# In-plane stress of Si3SnO8 (C2/m) as a function of biaxial strain in the (010) plane

At what biaxial strain in the (010) plane does the in-plane stress of Si3SnO8 (C2/m) reach 3.78 GPa, within 0.80 GPa? Calculations with PET-OMat-S in UPET are used to answer this. The available settings are limited to -2, -1, +1 and +2 %.

The search begins at -2 %, with a result of -8.93 GPa. Given that more stretching needs more tensile stress and that the present value is too low, the next run uses -1 %. Its result is -4.19 GPa. The last two runs, joined by a straight line, point to about +0.7 %. At +1 %, the nearest available setting, the result is 3.75 GPa. With this result inside the tolerance, the search is complete after three runs.